## Looking through crystals of space group P4mm for a given minimum direct gap

The aim is to find, among 12 crystals of space group P4mm, a crystal whose minimum direct gap is 2.0 eV within 0.1 eV. We calculate one candidate after another, using r2SCAN in GPAW. The calculations start from structures that had already been relaxed with rev-vdW-DF2. The mean atomic mass of each candidate is already known and is listed below.

```
candidate  mean atomic mass (u)
ZnSnO2                     54.0
SnPbO2                     89.5
SnPbO3                     74.8
CdSnO2                     65.8
LiSbO2                     40.2
CdPbO2                     87.9
ZnPbO2                     76.1
Pb4TeSe3                  149.2
SnPbSe2                   121.0
PbTiO3                     60.6
PbSnS2                     97.5
PtGeO2                     74.9
```

Within crystals of space group P4mm, earlier results show the mean atomic masses and minimum direct gaps mostly moving in opposite directions, with a higher mean atomic mass usually meaning a smaller minimum direct gap. This is what guides our choice. SnPbSe2 goes first, with a minimum direct gap of 0.6 eV. To bring the result up, we choose CdSnO2, whose mean atomic mass is lower at 65.8 u. The calculation gives 1.3 eV. The value is too low. LiSbO2 has a lower mean atomic mass, namely 40.2 u, so it comes next, giving 2.0 eV. Its value matches the target of 2.0 eV within the tolerance, so this is the crystal the search was meant to find.